Here we have 11 crystals of space group R-3m, and we want the one whose shear modulus is 32.5 GPa, within 3.0 GPa. We'll compute shear modulus candidate by candidate with r2SCAN in the unnamed plane-wave code. Here is the volume per atom of each candidate, from earlier calculations:

| candidate | volume per atom (Å³) |
|---|---|
| YCuO2 | 15.31 |
| ZrTaGe2 | 19.06 |
| MgSn2Bi2 | 30.12 |
| LiAg3O2 | 16.19 |
| ZrTaC2 | 11.99 |
| MgZn3C4N8 | 10.66 |
| Mg2Ni3B | 11.50 |
| RbKSn2O3 | 22.40 |
| Ca3La3CdPb | 32.99 |
| ZrTaSi2 | 18.19 |
| MgSn2As2 | 24.14 |

Here's a helpful pattern: among crystals of space group R-3m, the volume per atom and the shear modulus tend to move in opposite directions. A larger volume per atom mostly means a lower shear modulus.

Our first calculation is for Mg2Ni3B, and it gives 83.0 GPa. Since the result is above the target, we pick ZrTaSi2 with its larger volume per atom of 18.19 Å³. That gives 63.7 GPa. A straight line through the last two results puts the target at a volume per atom of about 29.00 Å³. The closest remaining candidate is MgSn2Bi2, at 30.12 Å³, and it gives 21.8 GPa. This is too low. A crystal with a smaller volume per atom is next. This is MgSn2As2, with a volume per atom of 24.14 Å³. It gives 30.2 GPa. That matches the target of 32.5 GPa within the tolerance, so this crystal is the one we wanted.